I looked for the pressure at which the lattice parameter c of FeNi (P4/mmm) hits 3.512 Å (tolerance 0.003 Å), using PBEsol in VASP 6.6.1. Runs are only available at 0, 5, 10 and 15 GPa.

First run at 0 GPa, result 3.534 Å.

Pressure usually shortens the lattice parameters. With the current value too high, that points to 5 GPa, and the run there gives 3.513 Å. This is within the tolerance, and the search is done.